The task is to find which of 9 crystals that contain vanadium has a volume per atom of 10.2 Å³, within 0.1 Å³. The volume per atom is calculated one candidate at a time with PBEsol in VASP.

The mean atomic mass of every candidate was known beforehand. Here it is:

```
candidate         mean atomic mass (u)
VHgPb3P4 (P-43m)                   111
ZrVNi4 (C2/m)                       63
HfV3Si4 (Pm)                        55
TiVGe (P4/nmm)                      57
V6PdPt (Pm-3)                       76
VMn2 (P6_3/mmc)                     54
NaVO2 (R-3m)                        26
V3Al (Pm-3n)                        45
Ca3V2O8 (C2/m)                      27
```

The choice is guided by earlier results for crystals that contain vanadium: in those, a higher mean atomic mass mostly came with a larger volume per atom.

Starting with VMn2, the calculated volume per atom is 11.4 Å³.

That is too high, so the next candidate should have a lower mean atomic mass: V3Al, with a mean atomic mass of 45 u. It gives 13.4 Å³.

The result for V3Al moved away from the target, against the rule of thumb, so the mean atomic mass is not all that counts. The search goes on. Being too high, this pointed to a crystal with a lower mean atomic mass. The choice was Ca3V2O8, with 27 u, and it gave 12.8 Å³.

Too high, so the next choice is a crystal whose mean atomic mass is lower. That is NaVO2, at 26 u, and it comes out at 10.2 Å³.

This is close enough to the target of 10.2 Å³, so the search ends here, after four runs.